**Finding the pressure that gives Na2S (P6_3/mmc) a chosen volume per atom**

For Na2S (P6_3/mmc), the question is which pressure brings the volume per atom to 17.016 Å³ within 0.200 Å³. Calculations with PBE in VASP 6.6.1 were used to find out. For this part of the report, the only settings that could be modelled were 0, 2, 4 and 8 GPa.

Starting at 2 GPa gives a value of 19.356 Å³.

It is known that pressure lowers the volume per atom. As the result up to this point was too high, this pointed towards 8 GPa, which gave 17.060 Å³. This lies close enough to the target of 17.016 Å³, and the search was therefore stopped after two runs.